# Determination of the pressure at which MgO (rock salt) attains a specified band gap

The aim is a band gap of 4.80 eV (tolerance 0.01 eV) for MgO (rock salt), to be reached by adjusting the pressure. All runs are carried out with Elk at the PBE level. Structural relaxation was carried out in advance with PBEsol. Only the settings 0, 1.5, 3 and 4.5 GPa can be used for runs.

The initial run is carried out at 0 GPa and gives 4.71 eV. At the outermost setting used in the first run, the value came out too low, which leaves only the settings on one side. Of these, 1.5 GPa is taken next and gives 4.80 eV. The target of 4.80 eV is thus reached within the tolerance, and the search ends here.